The task is to determine the biaxial strain in the (0001) plane that brings the effective hole mass of YScB2O6 (R-3) to 1.71 mₑ within 0.01 mₑ. All runs use r2SCAN in VASP 6.6.1. The accessible settings are limited to 0, +1, +2 and +3 %.

A first calculation at 0 % returns 1.68 mₑ. First run at an extreme setting: value too low. Remaining settings are all on one side. Next run: +2 %, result 1.76 mₑ.

Drawing a straight line through the last two points puts the target near +0.8 %. The run at +1 %, the closest available setting, gives 1.71 mₑ. The target of 1.71 mₑ is met within tolerance, and the search stops here.